## The transverse speed of sound across crystals that contain phosphorus and the search for a target value

Which of 11 crystals that contain phosphorus has a transverse speed of sound of 2.139 km/s, within 0.100 km/s? The transverse speed of sound is calculated for one candidate at a time with MACE-MPA-0+D3(BJ) in MACE 0.3.16.

Values of the mean nearest-neighbour distance are already available for all candidates from earlier calculations and are summarized in the following table.

```
candidate,structure,mean nearest-neighbour distance (Å)
In8As5P3,P2,2.59
Al8AsP7,Cm,2.36
Al4InSb4P,I-4,2.53
Zn2PI,P3m1,2.41
Al6Sb5P,Cm,2.53
ZnCdP2O7,C2,1.65
Li2TaPO6,R3,1.81
Al4AsP3,P-43m,2.37
Al4As3PO16,I-4,1.68
Al3PN2,Imm2,1.98
AgBiPI,R3m,2.81
```

Earlier results for crystals that contain phosphorus show a tendency for the transverse speed of sound to be lower when the mean nearest-neighbour distance is larger. This is used to guide the selection.

A first calculation for ZnCdP2O7 yields 3.124 km/s.

With the result above the target, we continue with Al3PN2, whose mean nearest-neighbour distance is larger at 1.98 Å. It gives 4.935 km/s.

Contrary to the rule of thumb, Al3PN2 takes the result further from the target. The mean nearest-neighbour distance evidently does not decide alone, and we continue. Since the result is too high, the next candidate should have a larger mean nearest-neighbour distance. We choose AgBiPI, with 2.81 Å, and obtain 1.077 km/s.

From the last two results, a linear estimate suggests a mean nearest-neighbour distance of about 2.58 Å. We therefore calculate In8As5P3, whose mean nearest-neighbour distance of 2.59 Å is the closest left, and obtain 2.123 km/s.

No further crystals need to be examined, since this one meets the target within the tolerance.